Using the unnamed code with r2SCAN, we search for the pressure at which the Drude plasma energy of YGa2 (P6/mmm) equals 4.82 eV, allowing 0.01 eV. Runs can be performed at 0, 1, 2 and 4 GPa, but not at any intermediate setting.

Starting at 0 GPa, we obtain 4.78 eV. The first run used an end setting of the range and gave a value that is too low, so only settings on one side remain. We therefore continue with 1 GPa, which gives 4.82 eV. This is within the tolerance, so the search ends here after two runs.